The question to be answered is which of 14 films with (110) faces has a maximum atomic spin moment of 2.56 μB, within 0.06 μB. The maximum atomic spin moment is calculated for one candidate at a time with WC in GPAW. The calculations were performed on structures previously relaxed with PBEsol.

The density of states near the Fermi level of each candidate is known from earlier calculations and is listed in the table below.

| candidate | crystal structure | film | DOS within 0.2 eV of the Fermi level (states/eV per atom) |
|---|---|---|---|
| Ni(110) | fcc | 7.3 Å | 1.74 |
| MnFeCo2(110) | – | 8 Å, Mn at the surface | 0.81 |
| MnAl2Cu(110) | P4/mmm | 7.9 Å | 0.57 |
| FeCo2Pt(110) | – | 8 Å, Pt at the surface | 1.10 |
| MnCo3(110) | P4/mmm | 3.9 Å | 0.88 |
| Fe3Ni5Ru2(110) | – | 9 Å, Ru at the surface | 1.35 |
| Co(110) | fcc | 8.6 Å | 1.12 |
| FeCo(110) | – | 10 Å, Co at the surface | 0.69 |
| FeNi(110) | – | 9 Å, Fe at the surface | 0.86 |
| FeRu2Sn(110) | Heusler | 8.7 Å | 1.04 |
| FeCo2Ru(110) | – | 8 Å, Ru at the surface | 1.04 |
| MnCoNiPd(110) | Pmm2 | 8.5 Å | 0.98 |
| MnZn(110) | CsCl type | 8.3 Å | 0.93 |
| MnFe3(110) | P4/mmm | 7.8 Å | 1.18 |

Earlier results for films with (110) faces show a tendency for a higher density of states near the Fermi level to go with a smaller maximum atomic spin moment, and this tendency guides the search. The first candidate chosen is Ni(110). Its maximum atomic spin moment is calculated as 0.79 μB. The value lies below the target. A candidate with a lower density of states near the Fermi level is therefore needed, and MnCoNiPd(110), with 0.98 states/eV per atom, is calculated, giving 3.64 μB. If the last two results are joined by a straight line, the target corresponds to a density of states near the Fermi level of roughly 1.27 states/eV per atom. Among those not yet calculated, Fe3Ni5Ru2(110) (1.35 states/eV per atom) is nearest, and the result is 2.57 μB. This result is within the tolerance of the target, so the search among the crystals is complete.